A screen of crystals of space group P4/mmm for a chosen refractive index

Among 9 crystals of space group P4/mmm, we look for a refractive index of 2.5, allowing a tolerance of 0.1. The refractive index is computed with PBEsol in Quantum ESPRESSO, one candidate at a time. For each candidate, the minimum direct gap from earlier calculations is given in the table below.

```
candidate   minimum direct gap (eV)
RbNaF2                        4.962
CsN3                          3.894
SrNb2O6                       2.095
Rb4HCl3                       3.449
MgZnO2                        2.879
Cs2IBr                        4.011
BaNa4S2Cl2                    2.377
RbKH2                         3.238
GaAlN2                        2.202
```

Among crystals of space group P4/mmm, a larger minimum direct gap has mostly gone together with a lower refractive index in earlier results, and the choice of candidates is guided by this.

1. A first calculation for MgZnO2 yields 2.1.
2. This is too low, so a crystal with a smaller minimum direct gap comes next: SrNb2O6, whose minimum direct gap is 2.095 eV. It gives 2.5.

This crystal matches the target of 2.5 within the tolerance and is the one that was looked for.